**A target effective electron mass among crystals that contain sulfur**

Among 9 crystals that contain sulfur, one with an effective electron mass of 0.66 mₑ is sought, within 0.02 mₑ. The candidates are calculated one by one with r2SCAN+rVV10 in VASP. Before these calculations, all structures had been relaxed with HSE06+D3. The table below lists the minimum direct gap of each candidate. These values come from earlier calculations.

```
candidate       minimum direct gap (eV)
CS14 (R-3m)                        2.93
Sb2S3 (Pnma)                       1.59
MoS2 (R3m)                         1.92
SnS2 (P2_1/c)                      2.37
As2Te2S (R-3m)                     0.80
SiS2 (P2_1/c)                      3.78
P2Te2S (R-3m)                      0.79
WS2 (P6_3/mmc)                     1.99
H3C4S2NO (P-1)                     1.46
```

Candidates are chosen with one trend in mind. In earlier results for crystals that contain sulfur, those with a larger minimum direct gap mostly show a larger effective electron mass. The first candidate is As2Te2S. Its effective electron mass comes out as 0.11 mₑ. This lies below the target. Next is SnS2, whose minimum direct gap is larger, at 2.37 eV. Its result is 0.35 mₑ. The value is too low. The next crystal, CS14, has a larger minimum direct gap of 2.93 eV. The result is 0.67 mₑ. The search is complete after three runs. This crystal meets the target.